Which of 10 crystals that contain cadmium has a band gap of 0.23 eV, within 0.03 eV? We calculate the band gap with LDA in Elk, one candidate at a time. Geometry: relaxed with PBE before the calculations shown here.

Known in advance: the mean atomic mass of each candidate. Here it is:

```json
[
  {"candidate": "CdSe (zinc blende)", "mean atomic mass (u)": 95.7},
  {"candidate": "MgCd2Te2S (Imm2)", "mean atomic mass (u)": 89.4},
  {"candidate": "Zn3CdTe2S2 (P-4m2)", "mean atomic mass (u)": 78.5},
  {"candidate": "HgCdSe2 (P-4m2)", "mean atomic mass (u)": 117.7},
  {"candidate": "CdS (zinc blende)", "mean atomic mass (u)": 72.2},
  {"candidate": "CdTe (zinc blende)", "mean atomic mass (u)": 120.0},
  {"candidate": "CdPt3 (Cu3Au type)", "mean atomic mass (u)": 174.4},
  {"candidate": "Al2CdS4 (I-4)", "mean atomic mass (u)": 42.1},
  {"candidate": "MgCd (CsCl type)", "mean atomic mass (u)": 68.4},
  {"candidate": "ZnCd2Se3 (I-4m2)", "mean atomic mass (u)": 87.9}
]
```

Among crystals that contain cadmium, earlier results link mean atomic mass and band gap: those with a higher mean atomic mass mostly have a smaller band gap. This helps us pick. The first candidate is MgCd2Te2S. Its band gap comes out at 0.65 eV. Since the result is too high, we choose a crystal with a higher mean atomic mass. This is HgCdSe2, at 117.7 u. Its result is 0.00 eV. A straight line through the last two results reaches the target at a mean atomic mass near 107.7 u. The closest candidate still left is CdSe (95.7 u), which gives 0.23 eV. This is the crystal we wanted. It took three runs.